## Biaxial strain in the (001) plane as a control on the mean nearest-neighbour distance of ZrTiPb2O6 (P4mm)

This search targets a mean nearest-neighbour distance of 2.0379 Å, within 0.0010 Å, for ZrTiPb2O6 (P4mm). The variable is the biaxial strain in the (001) plane, and PBEsol calculations in the unnamed plane-wave code supply each value. Only the settings -3, -2, -1 and 0 % enter the calculations, so the answer must come from among them.

We begin at 0 % and obtain 2.0622 Å. The value so far is too high. Since stretching a crystal usually moves its atoms apart, the search moves to −2 %, which gives 2.0449 Å. A linear estimate places the target at about −2.8 %. Taking the nearest available setting, −3 %, we obtain 2.0378 Å. The value now falls within the tolerance, which ends the search after three runs.